The aim here is to find the number of layers at which the minimum direct gap of CdCl2 (R-3m) reaches 3.828 eV, within 0.020 eV. This is done with calculations using rev-vdW-DF2 in VASP. Calculations can only be carried out at the following settings: 1, 2, 3 and 5 layers.

At 3 layers, the first calculation gives 3.522 eV. The result lies below the target, but with only one run it is not clear which way to move. A second run at 5 layers gives 3.448 eV.

The change went the wrong way. A run at 2 layers, on the other side, gives 3.613 eV. The last step went the right way but not far enough, so the next run goes further, to 1 layer. This gives 3.837 eV. The run at 1 layer gives 3.837 eV, which is close enough to 3.828 eV. This took four runs.